# Finding the biaxial strain in the (0001) plane that gives YbC6 (P6_3/mmc) the wanted mean nearest-neighbour distance

At what biaxial strain in the (0001) plane does the mean nearest-neighbour distance of YbC6 (P6_3/mmc) come to 1.5993 Å, within 0.0010 Å? This is settled by calculations with VASP using PBE+D4. In practice this question can only be addressed at -2.25, -1.5, -0.75 and 0 %, since these are the only settings at which runs are possible.

At 0 %, the initial calculation yields 1.6091 Å. The result so far was too high, and since stretching a crystal usually moves its atoms apart, the next run used −0.75 %, which gave 1.5996 Å. Since this meets the target of 1.5993 Å within the tolerance, the search ended here, having required two runs in all.